Among 15 crystals of space group P4/mmm, one with a longitudinal speed of sound of 6.326 km/s, within 0.200 km/s, is sought. Calculations use PET-OMAD-S in UPET, for one candidate at a time. The volume per atom of each candidate is known from earlier calculations. The values are listed below.

| candidate | volume per atom (Å³) |
|---|---|
| Cs2CdPbBr6 | 36.8 |
| TaCo2Rh | 12.5 |
| TaAu | 16.9 |
| Cd3SnS4 | 20.6 |
| InBi | 28.4 |
| WS2O | 20.6 |
| VPd | 13.6 |
| Ti2GaCu | 14.4 |
| Sr2TeS | 31.6 |
| Ca2TeS | 27.0 |
| TiNbC2 | 10.5 |
| Ba2TeS | 37.3 |
| TiGa2Ag | 15.6 |
| InAu2Bi3 | 24.7 |
| Ca2SeS | 23.8 |

The choice follows a trend seen in earlier results for crystals of space group P4/mmm. Those with a larger volume per atom mostly have a lower longitudinal speed of sound.

We start with Ca2SeS. The calculated longitudinal speed of sound is 5.533 km/s. Too low. The next candidate should have a smaller volume per atom. Cd3SnS4, at 20.6 Å³, gives 4.394 km/s. The result for Cd3SnS4 moved away from the target. This goes against the rule of thumb. So the volume per atom is not all that counts. The search goes on. Since the result is too low, TiNbC2 comes next. Its volume per atom of 10.5 Å³ is smaller. The calculation gives 8.479 km/s. The last two results define a straight line. It meets the target at a volume per atom of about 15.8 Å³. TiGa2Ag, at 15.6 Å³, is nearest among those left. It yields 4.550 km/s. From the last two results, a linear estimate gives a volume per atom of about 13.3 Å³. Among the remaining crystals, VPd is nearest, at 13.6 Å³. The calculation gives 6.159 km/s. This crystal meets the target of 6.326 km/s. No more candidates need testing.